# Matching a target Young's modulus within a set of crystals of space group Cm

This search asks which of 12 crystals of space group Cm reaches a Young's modulus of 202.5 GPa, within 5.0 GPa. The Young's modulus is computed for a single candidate at each step, with PET-OMAD-S in UPET. From earlier calculations we already know the volume per atom of each candidate:

| candidate | volume per atom (Å³) |
|---|---|
| Li3V3SeS5 | 14.6 |
| Al6Sb3AsP2 | 24.9 |
| Al3Ga3AsN5 | 12.5 |
| In2Sb2Te5Se | 29.6 |
| Ti3Mo3Si5 | 14.9 |
| Zn4TeSe3 | 23.7 |
| Ta5SbAs3 | 18.7 |
| HfSi5Ge5C | 20.0 |
| Na2In2SeS3 | 21.5 |
| Si3GeSnPb3 | 29.2 |
| Si4Ge4SnC | 19.5 |
| AlGa2In3P6 | 22.7 |

Among crystals of space group Cm, a larger volume per atom has mostly gone with a lower Young's modulus in earlier results, which helps us decide what to try. We start with Li3V3SeS5, whose Young's modulus comes out as 108.2 GPa. The value falls short, so we look for a smaller volume per atom. Al3Ga3AsN5 has 12.5 Å³ and gives 202.3 GPa. That meets the target of 202.5 GPa, and this crystal is the one we were after.